Step by step: reaching a chosen uniaxial stress in Ni3Cu5Pt2 (C2/m) by changing the strain along [100] under uniaxial stress

Using PBE in VASP, we calculate the uniaxial stress of Ni3Cu5Pt2 (C2/m) at several settings of the strain along [100] under uniaxial stress, looking for the one that gives 2.649 GPa within 0.600 GPa. Runs are available at -3, -1.5, +1.5 and +3 % and at no other settings.

Starting at −3 %, the calculation returns −6.475 GPa. The value so far is too low. We know that more stretching needs more tensile stress, so the next setting to try is −1.5 %. It gives −3.203 GPa. Drawing a straight line through the last two results, we expect the target near +1.2 %. We run at +1.5 %, the closest setting we can use, and get 2.965 GPa. This result is close enough to the target, so the search stops after three runs.